Which of 16 crystals that contain gallium had a mean nearest-neighbour distance of 2.5651 Å, to within 0.0300 Å, was determined by calculating one candidate at a time with PET-OMat-S in UPET.

Each candidate was listed with its mean atomic mass, which was known beforehand.

| candidate | structure | mean atomic mass (u) |
|---|---|---|
| Ga8Sb3As4N | P3m1 | 77 |
| Al3Ga2Sb5 | C2 | 83 |
| Al3Ga2Sb5 | Imm2 | 83 |
| Zn4AlGa7 | Amm2 | 65 |
| AlGaIn2N4 | Pm | 48 |
| GaIn3BiAs3 | Amm2 | 106 |
| ZnGaHgSb2 | P2/m | 116 |
| Ga4SbP3 | P-43m | 62 |
| MnGaGe | P4/nmm | 66 |
| GaAl3N4 | P6_3mc | 26 |
| Li2Al3Ga | Pmmm | 27 |
| ScAl2GaN4 | Pm | 28 |
| GaIn5As3P3 | P3m1 | 80 |
| GaInN2 | R-3m | 53 |
| ScAl2Ga2N5 | C2/m | 31 |
| Al3GaIn2Sb6 | P3m1 | 93 |

In earlier results for crystals that contain gallium, those with a higher mean atomic mass had mostly shown a larger mean nearest-neighbour distance. The candidates were selected on this basis.

The first candidate, ScAl2GaN4, gave a mean nearest-neighbour distance of 1.9271 Å. The result fell short of the target, and Al3Ga2Sb5 (C2), whose mean atomic mass was 83 u, was chosen for its higher mean atomic mass. It gave 2.6937 Å. The linear estimate from the last two results pointed to a mean atomic mass of about 74 u, and Ga8Sb3As4N, whose mean atomic mass was 77 u, came closest of the remaining crystals. It gave 2.4501 Å. A linear estimate from the last two results placed the target near a mean atomic mass of 80 u. The closest remaining candidate was GaIn5As3P3, at 80 u, which gave 2.5780 Å. This was the crystal that had been looked for, and the search ended.